The question is at which pressure the band gap of Y2O3 (P-3m1) reaches 7.62 eV, within 0.01 eV. Calculations with GLLB-SC in GPAW 26.7.0 answer it. The crystal structures had been relaxed with PBE before these calculations. The available runs are limited to 0, 2.5, 5 and 10 GPa.

The first run, at 0 GPa, gives 7.51 eV.
The opening run used the extreme setting at one end. Its result was too low. So the search moves inward to 5 GPa. This gives 7.58 eV.
A straight line through the last two runs reaches the target at about 7.9 GPa. The nearest setting available is 10 GPa. It gives 7.62 eV.
With this, the target is reached. Three runs were needed in total.